Matching a wanted minimum direct gap within sheets that contain tellurium

Among 12 sheets that contain tellurium, one is sought whose minimum direct gap is 0.82 eV within 0.02 eV. Calculations with LDA in VASP are run on one candidate after another.

We have the mean nearest-neighbour distance for all candidates from earlier calculations. They are listed here.

```
candidate                     form  mean nearest-neighbour distance (Å)
BiTeCl                single layer                                2.925
BiSbTe2Se                 3 layers                                2.994
Sc2GeTe4              single layer                                2.847
PtTe2                 single layer                                2.662
Bi2Te3     turned 180°, Te over Te                                3.069
In2TeSe               single layer                                2.707
PbTe                  single layer                                2.979
InTe                      3 layers                                2.779
BiSbTeSe2             single layer                                2.851
BiSb3Te6              single layer                                2.995
GaTe                      2 layers                                2.521
Sn3TeSeS4             single layer                                2.604
```

For sheets that contain tellurium, the mean nearest-neighbour distance and the minimum direct gap have mostly moved in opposite directions in earlier results. So we pick candidates with that in mind.

The first candidate is PtTe2. Its minimum direct gap comes out at 1.07 eV.

The last result sits above the target. Next comes InTe, with its larger mean nearest-neighbour distance of 2.779 Å, and it gives 0.83 eV.

Found it after two runs. The search ends.